Here we search 13 crystals that contain titanium for one with a maximum lasting d-shell moment of 1.92 μB, accepting a deviation of 0.02 μB. The calculations, made one candidate at a time, use PBEsol+DMFT in w2dynamics. All structures had been relaxed beforehand, using r2SCAN. The DMFT results are for the paramagnetic state at 600 K. The following table gives the maximum instantaneous d-shell moment for every candidate. These values were obtained in earlier calculations.

| candidate | max. instantaneous moment of a d shell (μB) |
|---|---|
| Ti3AlN4 (Pm-3m) | 1.426 |
| Ti2In (P6_3/mmc) | 1.698 |
| TiV3N4 (Pm-3m) | 1.844 |
| TiAl4Cu (I4/mmm) | 1.701 |
| Ti3Al2Mo (P-3m1) | 1.681 |
| CaTiN2 (P3m1) | 1.323 |
| TiVC (P4/nmm) | 1.907 |
| TiTe (WC type) | 1.705 |
| HfTiCl6 (Fm-3m) | 2.076 |
| Ti3SbO2 (P-3m1) | 1.621 |
| CdTiO3 (R3c) | 1.175 |
| TiGaAu (half-Heusler) | 1.627 |
| TiAl10W (P312) | 1.695 |

It helps to know a trend seen in earlier results for crystals that contain titanium: a larger maximum instantaneous d-shell moment usually comes with a larger maximum lasting d-shell moment. We rely on this trend when picking candidates.

We begin with TiVC. Its maximum lasting d-shell moment comes out as 0.41 μB. Because this is too low, the next run is for HfTiCl6, a crystal with a larger maximum instantaneous d-shell moment (2.076 μB). It yields 1.92 μB. With this result we have found the crystal we were looking for, and no further candidates need to be examined.